**Finding the biaxial strain in the (001) plane at which InWO4 (Cmmm) reaches a target mean nearest-neighbour distance**

Our aim is to find the biaxial strain in the (001) plane at which InWO4 (Cmmm) has a mean nearest-neighbour distance of 2.0051 Å, within 0.0008 Å. To this end we carry out a series of vdW-DF-cx calculations in SIESTA. The calculations, however, can be carried out only at 0, +1, +2 and +3 %, so any answer has to come from among these settings.

Starting at 0 %, we obtain 1.9901 Å. So far the result is too low. Physics tells us that stretching a crystal usually moves its atoms apart, and following that hint we move to +1 %, where the value comes out at 1.9949 Å. Fitting a straight line to the last two points, we expect the target at about +3.1 %, so the next run is at +3 %, the nearest available setting. It yields 2.0054 Å. The result therefore lies close enough to the target of 2.0051 Å, and we stop after three runs.